Which strain along [001] under uniaxial stress puts the maximum zone-centre phonon frequency without LO shift of SiGe (Pm) at 415.62 cm⁻¹, within 0.70 cm⁻¹? Calculations with MACE-MPA-0 in MACE settle it. Runs are only available at -3, -2, -1 and 0 %.

I started at −2 % and got 411.05 cm⁻¹.

That falls short, and the direction isn't clear from one run. At −3 % I get 415.64 cm⁻¹.

That is within the tolerance, so the search stops here.